# ScAl3 (Cu3Au type): the pressure needed for a target change in volume per atom

At which pressure does the change in volume per atom of ScAl3 (Cu3Au type) reach −8.43 %, within 0.50 %? LAK calculations in VASP answer this. No setting other than 5, 10, 15 and 20 GPa can be run.

A first calculation at 20 GPa returns −14.14 %. An extreme setting was tried first and returned a value below the target. The search continues on the one side left, with 15 GPa, which gives −11.55 %.

By a linear estimate the target lies at about 9.0 GPa. The run at 10 GPa, the nearest setting, gives −8.24 %. The result lies close enough to −8.43 %, within the tolerance, and the search is complete.

The complete list of runs, in the sequence they were carried out, is given here.

| pressure (GPa) | change in volume (%) |
|---|---|
| 20 | −14.14 |
| 15 | −11.55 |
| 10 | −8.24 |